**Tuning the mean nearest-neighbour distance of NiSi2 (fluorite) through the share of Ni replaced by Ru**

The task is to find the share of Ni replaced by Ru at which NiSi2 (fluorite) has a mean nearest-neighbour distance of 2.46 Å, to within 0.01 Å, using calculations with PET-OMat-S in UPET. For this task, the runs have been set up at 0, 25, 50, 75 and 100 % and at no other settings.

At 0 %, where we start, the calculation gives 2.35 Å.

Run one took an extreme setting and fell short. Settings on one side are all that is left. Trying 50 % gives 2.38 Å.

Since the last step helped but fell short, we take a further step to 100 %. The result is 2.46 Å.

Since the value now falls within the tolerance, no further runs are needed, and the search finishes after three runs.

For reference, all of these runs are collected in the following table in the order they were made.

```
share replaced (%)  mean nearest-neighbour distance (Å)
0                                                  2.35
50                                                 2.38
100                                                2.46
```